Screening of crystals of space group I-42m for volume per atom

Which of 8 crystals of space group I-42m has a volume per atom of 11.37 Å³, within 0.20 Å³? The volume per atom is calculated for one candidate at a time with SevenNet-l3i5 in SevenNet.

Each candidate's mean atomic mass, known in advance, is given below.

```
candidate  mean atomic mass (u)
SrHf2PbO6                 74.78
InAg2AsO4                 58.68
ScZr2AgO6                 43.13
ScZr2CuO6                 38.69
CsYSn2O6                  55.52
Cu3SbS4                   55.08
LiScRu2O6                 35.00
KScRu2O6                  38.22
```

Among crystals of space group I-42m, a higher mean atomic mass has mostly gone with a larger volume per atom in earlier results. The choice of candidates follows this rule.

1. For InAg2AsO4, the first candidate, the volume per atom comes out as 17.05 Å³.
2. To lower the result, LiScRu2O6, with a lower mean atomic mass of 35.00 u, is calculated next: 11.08 Å³.
3. The last two results, joined by a straight line, point to a mean atomic mass near 36.15 u. Among those left, KScRu2O6 at 38.22 u is closest, and it gives 11.71 Å³.

No untried candidate has a mean atomic mass between 35.00 u and 38.22 u, the interval in which the sought crystal is expected to lie according to the results so far and the rule guiding the search. The search therefore closed with LiScRu2O6 as the closest case, at 11.08 Å³.